# Matching the volume per atom of Si3Ge2C (P3m1) to a goal through the biaxial strain in the (0001) plane

The question here is at which biaxial strain in the (0001) plane the volume per atom of Si3Ge2C (P3m1) reaches 17.58 Å³, within 0.04 Å³. We answer it with PBEsol calculations in VASP. The available settings are limited to 0, +1, +2 and +3 %.

The first calculation is done at 0 %. It comes out at 17.29 Å³.

Our current value is too low, and stretching a crystal usually gives it more volume. The search therefore moves to +1 %, which gives 17.57 Å³. This lies within the tolerance around the target of 17.58 Å³, and the search stops after two runs.